We search 10 crystals that contain tin for one with a maximum zone-centre phonon frequency without LO shift of 239.56 cm⁻¹, within 30.00 cm⁻¹. One candidate at a time is calculated with LDA in VASP.

We already know the mean atomic mass of each candidate. These values are listed here.

```
candidate   structure  mean atomic mass (u)
SiSn             Pmma                 73.40
SiGe2Sn         P-4m2                 73.01
ZrTiSn2O6        P4mm                 47.25
SnF2         fluorite                 52.24
Si4GeSn5         Imm2                 77.85
Ca2ZrSnO6      P4/mmm                 38.61
AuSn2        fluorite                144.80
Hf2AgIrSn2        R3m                149.08
Zn6SnO8         Fm-3m                 42.60
MgSn2Br6        P-31m                 82.35
```

To decide which candidate to try, we use what is known about crystals that contain tin. Earlier results show that those with a higher mean atomic mass mostly have a lower maximum zone-centre phonon frequency without LO shift. First, Hf2AgIrSn2 is calculated. The result is a maximum zone-centre phonon frequency without LO shift of 192.50 cm⁻¹. Too low. Following the rule of thumb, we pick AuSn2, with a lower mean atomic mass of 144.80 u. The result is 108.27 cm⁻¹. Here the rule of thumb fails. The result for AuSn2 moved away from the target, so the mean atomic mass is not the whole story. We keep searching. To raise the result, we choose a lower mean atomic mass. The candidate MgSn2Br6 (82.35 u) gives 220.10 cm⁻¹. This result is within the tolerance, so this is the crystal being sought.